For CoTe2 (Pnnm), we look for the thickness of a film with (010) faces at which the surface energy equals 0.325 J/m² within a tolerance of 0.002 J/m². The answer is found by running PBE calculations in Quantum ESPRESSO 7.5 at several settings. Calculations in this data set can be run only at 6.3, 9.4, 12.6 and 15.7 Å, and no intermediate settings are available.

The first run, at 15.7 Å, gives 0.321 J/m². The search began at one end of the settings, where the result turned out too low. Only one direction was left open after that, and the following run, at 9.4 Å, gave 0.386 J/m². The results at 9.4 Å and 15.7 Å bracket the target. The next calculation is therefore done at 12.6 Å, in between, and yields 0.325 J/m². This is within the tolerance of the target, so the search ended here after three runs.